Among 12 crystals that contain palladium, we look for a Debye temperature of 384.3 K within 6.0 K, computing each candidate with MACE-MPA-0 in MACE 0.3.16.

The mean atomic mass is already known for every candidate. The table lists it:

```
candidate,structure,mean atomic mass (u)
Fe4Pd,R-3m,66
Al5CoPd3,Imm2,57
Pd2SiGe,Pmc2_1,78
FeNiPdPt,P2/m,104
Ni2Pd4Ge2Sn,Pm,90
Nb3Pd4WSi4,Pm,83
NiPdSi2,Pmn2_1,55
ZrPdSi,P-62m,75
LaInPd,P-62m,120
CoNiPd2,P3m1,83
NiPd6PtSi4Ge4,Cm,81
Pd3PtSi4,Amm2,78
```

Among crystals that contain palladium, a higher mean atomic mass has mostly gone together with a lower Debye temperature in earlier results, and the search makes use of this. The search opens with LaInPd. Its Debye temperature is 211.2 K. Since the result is too low, we go to a lower mean atomic mass: Fe4Pd, at 66 u, gives 387.3 K. The value meets the target of 384.3 K within the tolerance, so this crystal is the one we want.